# Search among films that contain iron for a target net spin moment per atom

Goal: find among 9 films that contain iron a crystal whose net spin moment per atom is 1.7 μB, within 0.1 μB. Each candidate was calculated separately with PBE in VASP. Each candidate's density of states near the Fermi level had been calculated earlier. These values are given below.

| candidate | crystal structure | film | DOS within 0.2 eV of the Fermi level (states/eV per atom) |
|---|---|---|---|
| FeNiB2(010) | Amm2 | 8.8 Å | 0.53 |
| FeAgAu2(101) | – | 10 Å, Fe at the surface | 0.84 |
| FeCo2Pt3(010) | C2/m | 5.7 Å | 1.23 |
| FeMoGe2(001) | P2_1 | 9.8 Å | 0.79 |
| Fe2Co(100) | Fmmm | 4.3 Å | 1.32 |
| Fe2Ni(10-10) | P-3m1 | 10.5 Å | 1.08 |
| Fe5Co6Ni9(111) | – | 10 Å, Co at the surface | 0.98 |
| Fe4Co(001) | I4/mmm | 21.4 Å | 0.85 |
| Fe5Ni4Pt(110) | Pmmm | 8.4 Å | 0.91 |

We used a trend from earlier results for films that contain iron: those with a higher density of states near the Fermi level mostly have a larger net spin moment per atom.

1. For FeNiB2(010), the first candidate, the result was 0.3 μB.
2. The result fell short of the target, so we went to Fe5Ni4Pt(110), whose density of states near the Fermi level of 0.91 states/eV per atom is higher. It gave 1.7 μB.

That matched the target of 1.7 μB, and no further crystals were checked.